Question: at which biaxial strain in the (001) plane does the volume per atom of W2Mo (Cmme) reach 15.82 Å³, within 0.03 Å³? Calculations with LDA in VASP answer it. Settings are limited to 0, +1.2, +2.4 and +3.6 %.

Starting at +3.6 % gives 16.02 Å³.

Because stretching a crystal usually gives it more volume, a value that is too high points to +2.4 % as the next setting. It gives 15.81 Å³.

The result is within tolerance, which ends the search after two runs.

Interpolation between the runs puts exactly 15.82 Å³ at about +2.46 %.